Using GPAW 26.7.0 at the LDA level, we looked for a crystal among 12 crystals that contain calcium whose minimum direct gap is 2.5 eV, within 0.1 eV, one calculation at a time. The crystal structures had been relaxed beforehand with PBE.

Each candidate's mean atomic mass, already known, is given below.

| candidate | mean atomic mass (u) |
|---|---|
| Ca2SbF (R-3m) | 55 |
| Ca6AsPCl6 (P4/mmm) | 40 |
| Ca3Al2N4 (C2/c) | 26 |
| Na3CaYSe4 (P-43m) | 57 |
| CaPb2Cl6 (I4/mmm) | 74 |
| SrCaZr2O6 (Cmmm) | 41 |
| Ca2ScTaO6 (Pmm2) | 40 |
| CaTi2PbO6 (Pmm2) | 44 |
| Ca6BiPCl6 (P4/mmm) | 50 |
| Ca2ZrTiO6 (P4/mmm) | 32 |
| CaHgGeSe3 (P-6) | 92 |
| CaCdAsBr (Pmm2) | 77 |

For crystals that contain calcium, earlier results show that a higher mean atomic mass mostly goes with a smaller minimum direct gap. The choice of candidate follows this. We began with Ca2ZrTiO6, which gives 1.9 eV. Too low. A lower mean atomic mass should help, so Ca3Al2N4 (26 u) comes next, giving 2.5 eV. This is the crystal sought, so the search ends here.